Which share of Ge replaced by Sn brings Si2Ge (C2/m) to the set lattice parameter a

This search looks for the share of Ge replaced by Sn that brings the lattice parameter a of Si2Ge (C2/m) to 4.0263 Å, within 0.0090 Å, using PBEsol in the unnamed code. Calculations are available at 0, 25, 50, 75 and 100 % and at no other settings.

At 100 % the result is 4.0910 Å. Result too high at the extreme setting used first. Only one side is left to try, starting with 50 %: 3.9973 Å. The last two runs give a linear estimate of about 65 %. Nearest available: 75 %, with 4.0437 Å. No available setting gives 4.0263 Å within the tolerance. Between the neighbours 50 % and 75 % it would be reached at about 66 %, judging by a straight line through their results. Closest run: 75 %, 4.0437 Å.